### Screening crystals of space group Imm2 for a target band gap

We look among 15 crystals of space group Imm2 for one with a band gap of 1.591 eV, within 0.090 eV. The candidates are calculated one after the other with PBE, using CP2K. Earlier calculations give the formation energy for every candidate, as set out in the following table.

```
candidate     formation energy (eV/atom)
ScTa2GaO8                         -2.812
Al2Ga3Sb2As3                      -0.293
Zr2Si3O10                         -2.887
Ga2InAs2P                         -0.334
Si4GeC5                           -0.130
MnCrTe2                           -0.198
Zn5Te2SeS2                        -0.647
Si2C                               0.091
NiPtW                             -0.246
WMoC2                             -0.221
SrAl2PbO6                         -2.307
Cd2SnTe2Se                        -0.344
Ge3Sn3N8                           0.282
CaTi2PbO6                         -2.708
Ta3N5                             -1.056
```

Earlier results for crystals of space group Imm2 show that those with a higher formation energy mostly have a smaller band gap. This guides the choice of the next candidate. Starting with Ge3Sn3N8, we obtain a band gap of 0.295 eV. That is too low, so the next candidate is a crystal with a lower formation energy: Zn5Te2SeS2, whose formation energy is -0.647 eV/atom. It gives 0.980 eV. Since the value falls short of the target, the next candidate should have a lower formation energy. This is Ta3N5, at -1.056 eV/atom, which yields 1.536 eV. That matches the target, 1.591 eV, and the search ends here.